## The strain along [0001] under uniaxial stress required for a target volume per atom of InGaZnO4 (R3m)

Which strain along [0001] under uniaxial stress gives InGaZnO4 (R3m) a volume per atom of 11.61 Å³, within 0.01 Å³? Runs with PBEsol in VASP settle the question. Calculations are available only at the following settings: -3.6, -2.4, -1.2 and 0 %.

The run at −1.2 % comes first and gives 11.66 Å³.

Because stretching a crystal usually gives it more volume and the value so far is too high, −2.4 % is the setting to try next. It gives 11.62 Å³. The target of 11.61 Å³ is thus met within the tolerance, and the search stops here.